## Searching films that contain lanthanum for a wanted work function

The question was which of these 10 films that contain lanthanum has a work function of 3.62 eV, give or take 0.08 eV. I ran the candidates one by one with PBE in GPAW 26.7.0.

From earlier calculations, the candidates have the following mean nearest-neighbour distances.

```
candidate        crystal structure                    film  mean nearest-neighbour distance (Å)
LaCo2Ge2(101)               I4/mmm                   3.8 Å                                2.283
LaMn2Si2(101)               I4/mmm                   7.5 Å                                2.475
LaPd2Ge2(100)               I4/mmm                   4.4 Å                                2.583
LaMnSi(100)                 P4/nmm                   8.0 Å                                2.552
LaCo2As2(101)               I4/mmm                  11.4 Å                                2.445
Sr2LaTaAs4(100)               C2/m                  14.3 Å                                2.803
LaPt2Si2(100)               P4/nmm                   4.3 Å                                2.545
La2Ni2SiC3(010)                  –  9 Å, Si at the surface                                1.978
LaCeTeO2(100)                 I4mm                   4.1 Å                                2.436
LaRuSi3(100)                  I4mm                   8.5 Å                                2.526
```

For films that contain lanthanum, earlier results show a clear trend. A larger mean nearest-neighbour distance usually means a smaller work function. So I picked candidates with that in mind.

The first run was for Sr2LaTaAs4(100). It gave a work function of 1.78 eV. Too low. Next was LaCo2Ge2(101), with a smaller mean nearest-neighbour distance of 2.283 Å. The result was 4.21 eV. A linear estimate from the last two results points to a mean nearest-neighbour distance near 2.409 Å. The closest remaining candidate is LaCeTeO2(100) (2.436 Å). The result was 2.25 eV. I stopped the search after three runs. We were aiming at 3.62 eV, and the crystal did not turn up. From the results and the search rule, its mean nearest-neighbour distance should be between 2.283 Å and 2.436 Å. There is no untried candidate in that range. The nearest result was for LaCo2Ge2(101), at 4.21 eV.